Screening crystals that contain arsenic by Debye temperature

Among 14 crystals that contain arsenic, we look for one whose Debye temperature is 193.2 K, to within 10.0 K. Each candidate is calculated in turn with PET-OMat-S, using UPET 0.3.1.

The following table gives, for each candidate, the volume per atom obtained in earlier calculations.

```
candidate     structure  volume per atom (Å³)
In5As4N           I-4m2                  26.4
NiPtAs4          P2_1/c                  17.4
CdSnAsP              Cc                  27.8
Al4SbAsP2          Pmm2                  23.6
MgAs4            P2_1/c                  24.1
Ge2SnPbAs2P2         Cm                  22.6
Al4Ga4AsN7           Cm                  12.4
In5Sb4As            R3m                  35.2
AlInAs2          Pmn2_1                  26.3
Ga4AsP3              Cm                  21.6
AlGa4As5             Cm                  23.8
B6Sb5As            P3m1                  17.6
Ag2As2PBr        Pmn2_1                  25.9
CdSiAs2             R3m                  25.8
```

Among crystals that contain arsenic, a larger volume per atom has mostly gone together with a lower Debye temperature in earlier results, and the search makes use of this.

The search starts with Ag2As2PBr. Its Debye temperature is 143.4 K. The value falls short, so we pick Al4SbAsP2, whose volume per atom is smaller at 23.6 Å³. It yields 399.2 K. Joining the last two results by a straight line, we expect the target at a volume per atom of about 25.5 Å³. Among those left, CdSiAs2 (25.8 Å³) is nearest and gives 199.3 K. This crystal is therefore the one we were looking for.